**Finding the share of In replaced by Y at which In2O3 (Pbcn) has the desired density**

For In2O3 (Pbcn), the share of In replaced by Y is sought at which the density equals 6.9 g/cm³ to within 0.1 g/cm³. The calculations use r2SCAN in the unnamed code. Only the settings 0, 25, 62.5, 75 and 100 % are available for runs.

Starting at 0 %, the result is 7.5 g/cm³. Since the first run was made at an extreme setting and returned a value that was too high, the search can continue in one direction only. The next run used 25 % and gave 6.9 g/cm³. The result lies within the tolerance of the target value, so the search is complete after two runs.